Finding the biaxial strain in the (001) plane that gives a target minimum direct gap for YSc2In2N5 (Imm2)

Calculations with HSE06 in the unnamed code were used to find the biaxial strain in the (001) plane at which the minimum direct gap of YSc2In2N5 (Imm2) is 2.51 eV, within 0.01 eV. Geometries come from an earlier relaxation with PBEsol. The setting can only take the values -0.8, 0, +0.8 and +1.6 %.

The initial calculation at 0 % gives 2.42 eV. The value is below target. To find the direction, a second run at -0.8 % gives 2.32 eV. Fitting a line through the last two results puts the target near +0.72 %. I ran the nearest setting, +0.8 %: 2.51 eV. The target was 2.51 eV, and this result is within the tolerance, which ends the search.